This section determines the biaxial strain in the plane normal to [111] at which C (diamond) attains an energy above the undeformed crystal of 7 meV/atom, within 1 meV/atom, using r2SCAN calculations carried out in the unnamed plane-wave code. Calculations are available at +0.42, +0.83, +1.25, +1.67, +2.08 and +2.5 % and at no other settings.

At +1.67 %, the starting point, the result is 12 meV/atom. It is known that the energy rises as the crystal is deformed further. Given a value that is too high, the search turns to +0.83 %, where the result is 3 meV/atom. The runs at +0.83 % and +1.67 % fall on either side of the target. Accordingly, the next run is placed at +1.25 %, and it yields 7 meV/atom. Since this falls within the tolerance, the search is complete.